At which strain along [100] under uniaxial stress does the volume per atom of La2HgSi2Pb (Imm2) come to 25.17 Å³, within 0.01 Å³? Calculations with PBEsol in VASP are used to answer this. Runs are possible at -0.75, 0, +0.75 and +1.5 % only, so the answer has to be one of these settings.

Starting at 0 %, the calculation gives 25.24 Å³. With the value too high, the choice of the next setting follows from the fact that stretching a crystal usually gives it more volume. It is -0.75 %, with a result of 25.17 Å³. With 25.17 Å³ at -0.75 %, the target is met after two runs.